## How the biaxial strain in the (0001) plane controls the strain normal to the plane of Cu (hcp)

We want to know the biaxial strain in the (0001) plane for which the strain normal to the plane of Cu (hcp) comes to 0.77 % within 0.20 %. Calculations with EAM, carried out in LAMMPS 22 Jul 2025, will tell us. Keep in mind that runs are available only at -2, -1, +1 and +2 %, so the answer has to be one of these values.

At +2 %, where we start, the calculation gives −1.59 %. Since the value is too low and a crystal that is stretched in a plane usually gets thinner across it, there is no need to test settings on the other side. The next run, at +1 %, produces −0.79 %.

Fitting a straight line through the last two runs, we expect the target at about −0.9 %, so the next run is at −1 %, the nearest possible setting. It gives 0.77 %. This meets the target of 0.77 % within the tolerance, and the search is complete.

The table below lists every run described above, in the order in which it was carried out.

\begin{tabular}{lr}
\hline
strain (\%) & normal strain (\%) \\
\hline
2 & -1.59 \\
1 & -0.79 \\
-1 & 0.77 \\
\hline
\end{tabular}